A crystal with the wanted formation energy among crystals that contain hafnium

Goal: find a crystal among 10 crystals that contain hafnium with a formation energy of -1.6825 eV/atom ± 0.1000 eV/atom. Each candidate gets its own PBE run in the unnamed plane-wave code. Earlier calculations give the volume per atom of every candidate, listed below.

```
candidate	structure	volume per atom (Å³)
ZrHfPb2O6	P4/mmm	14.567
HfTiGaCuO6	R3	11.043
BaHfFe2O6	P4/mmm	11.115
ZrHf3O8	P4/mmm	11.068
HfTiTaO6	Imm2	10.383
BaSrZrHfO6	Pmmm	14.701
HfTiN2O	Cc	11.710
HfSi	Pnma	17.169
HfSi3Ge2C2	Pm	15.276
HfRuPb2O6	P4/mmm	13.597
```

Guide for the choice: in earlier results for crystals that contain hafnium, those with a larger volume per atom mostly also have a higher formation energy.

1. I started with HfTiGaCuO6, which gives a formation energy of -2.3085 eV/atom.
2. Too low. Going to a larger volume per atom, I picked HfTiN2O (11.710 Å³), which gives -1.9737 eV/atom.
3. The result is below the target, so the next candidate should have a larger volume per atom. HfRuPb2O6 has 13.597 Å³ and comes out at -1.6736 eV/atom.

That is the one. Finished after three runs.